The aim here is to find the pressure that gives SnS2 (CdI2 type) an elastic constant C13 of 26 GPa within 2 GPa. All calculations were done with PBE+D3(BJ) in Quantum ESPRESSO. Only 0, 1.5, 3, 4.5 and 6 GPa can be used as settings.

Starting at 0 GPa, I obtain 14 GPa.

The value from the first run, taken at an end of the range, was too low. The settings left to try all lie on the same side of it. Of these, 3 GPa is next, with a result of 34 GPa.

A linear estimate from the last two points gives about 1.8 GPa, so I chose the nearest available setting, 1.5 GPa. This yields 25 GPa.

That is close enough to the target of 26 GPa, and no further runs were needed.

For reference, all of these runs are collected in the following table in the order I made them.

<table>
<tr><th>pressure (GPa)</th><th>C13 (GPa)</th></tr>
<tr><td>0</td><td>14</td></tr>
<tr><td>3</td><td>34</td></tr>
<tr><td>1.5</td><td>25</td></tr>
</table>